At which number of layers does the minimum direct gap of GeSe (Pnma) equal 0.975 eV, within 0.010 eV? rVV10 calculations in the unnamed code are used to answer this. Runs are available at 1, 2, 3 and 4 layers and at no intermediate or further settings.

The first run, at 2 layers, gives 1.078 eV. This is too high. Since one run does not show which direction to go, a second run is made at 3 layers. It gives 1.012 eV.

The change was in the right direction but too small. Going further, to 4 layers, gives 0.970 eV. This is within the tolerance, so the search ends after three runs.